We search 9 crystals of space group P-43m for an electronic permittivity of 6.17, within 0.06. Each candidate is calculated in turn with PBEsol in the unnamed plane-wave code.

The following table lists the minimum direct gap of the candidates. All values come from earlier calculations.

| candidate | minimum direct gap (eV) |
|---|---|
| Mg3ZnTe4 | 1.8 |
| B4PN3 | 1.5 |
| TaCu3S4 | 2.3 |
| Mg3ZnS4 | 2.9 |
| Zn3BeS4 | 2.8 |
| Zn4SeS3 | 1.8 |
| Hf3SnO8 | 4.0 |
| Hf3GeO8 | 4.4 |
| Al3GaP4 | 1.5 |

Earlier results for crystals of space group P-43m show that those with a larger minimum direct gap mostly have a lower electronic permittivity. This guides the choice of candidate.

1. We start with Mg3ZnS4. The calculated electronic permittivity is 4.58.
2. This lies below the target. We therefore try B4PN3, whose minimum direct gap is smaller, at 1.5 eV. Its result is 6.17.

The crystal matches the target within the tolerance. The search ends.